Finding the pressure at which CaO (rock salt) reaches a target shear modulus

Exercise: at which pressure does the shear modulus of CaO (rock salt) reach 94.29 GPa, within 0.90 GPa? Calculations with PBEsol in VASP answer this. The search is restricted to 0, 4, 8, 12 and 16 GPa, since no other settings can be run.

The first run, at 0 GPa, gives 80.17 GPa. Too low already at the end setting: this leaves only the settings on one side. Trying 4 GPa next gives 86.26 GPa. Drawing a straight line through the last two points puts the target near 9.3 GPa. We run the nearest setting, 8 GPa, and get 91.52 GPa.

Not far enough yet. The next run, further along at 12 GPa, gives 94.91 GPa. This matches 94.29 GPa within the tolerance, which ends the search. Exactly 94.29 GPa would lie at about 11.27 GPa, by interpolation between the runs.